Calculations with LDA in GPAW are used to find the strain along [0001] under uniaxial stress at which the minimum direct gap of Ca2TeSe (R3m) comes to 2.41 eV, within 0.01 eV. The structures used here had been relaxed beforehand with PBEsol. Runs are possible at -1.5, -0.75, 0, +0.75 and +1.5 % and at no other settings.

A first run was made at -0.75 %, giving 2.45 eV.

The result is too high. Since one run does not show which way to go, a second run was made at 0 %, giving 2.41 eV. The value is accepted, since it falls within the tolerance of the target. The search ends after two runs.